### Adjusting the pressure to obtain a chosen volume per atom for Hf2TiN2O (I4/mmm)

The question addressed by these PET-OMat-S calculations in UPET 0.3.1 is at which pressure the volume per atom of Hf2TiN2O (I4/mmm) equals 11.156 Å³, within a tolerance of 0.030 Å³. Runs can be performed at 0, 4, 8, 12 and 16 GPa, and at no settings in between.

The first run, at 8 GPa, gives 10.801 Å³. At this point the result is too low. It is known that pressure lowers the volume per atom. This points the search toward 0 GPa, where the value is 11.145 Å³. This is within the tolerance of the target, so the search ends here.